Question: which of 13 crystals that contain caesium has a volume per atom of 19.91 Å³, within 2.00 Å³? The volume per atom is calculated one candidate at a time with PBE in VASP. The mean atomic mass is already known for every candidate:

| candidate | mean atomic mass (u) |
|---|---|
| CsLa5 (P4/mmm) | 137.91 |
| CsH (zinc blende) | 66.96 |
| CsH (NiAs type) | 66.96 |
| CsLiCr2Te2S3 (Cm) | 66.14 |
| Cs2BN2 (P4/mmm) | 60.93 |
| CsGaH4 (Pnma) | 34.44 |
| CsB3 (P6_3/mmc) | 41.34 |
| CsHgS (P4/mmm) | 121.85 |
| Cs3Sc2I9 (P6_3/mmc) | 116.48 |
| CsRb2 (cubic Laves) | 101.28 |
| CsH5 (P-6m2) | 22.99 |
| Cs3Pr (Cu3Au type) | 134.91 |
| CsH3 (I4/mmm) | 33.98 |

For crystals that contain caesium, earlier results link mean atomic mass and volume per atom: where the mean atomic mass is higher, the volume per atom is mostly larger as well. This sets the order of the search.

First candidate: CsH5, volume per atom 15.54 Å³. Too low, so a crystal with a higher mean atomic mass is next: CsH3 (mean atomic mass 33.98 u). It gives 18.44 Å³. This crystal matches the target within the tolerance, which ends the search after two runs.